## BN (zinc blende): share of N replaced by As required for a given mean nearest-neighbour distance

This search determined the share of N replaced by As at which the mean nearest-neighbour distance of BN (zinc blende) equalled 1.6894 Å within 0.0300 Å, using PBEsol in Quantum ESPRESSO 7.5. Only the settings 0, 25, 50, 75 and 100 % were open to calculation.

Starting at 100 %, the calculation returned 2.0701 Å.

At the outermost setting, the first run had returned a value above the target. The search continued on the one remaining side with 50 %, which gave 1.7732 Å.

From the last two runs, a linear estimate placed the target at roughly 36 %. The nearest setting available was 25 %, which gave 1.6879 Å.

This met the tolerance, and the search stopped after three runs.

All runs were recorded in the table below, in the order in which they were carried out.

```
share replaced (%)	mean nearest-neighbour distance (Å)
100	2.0701
50	1.7732
25	1.6879
```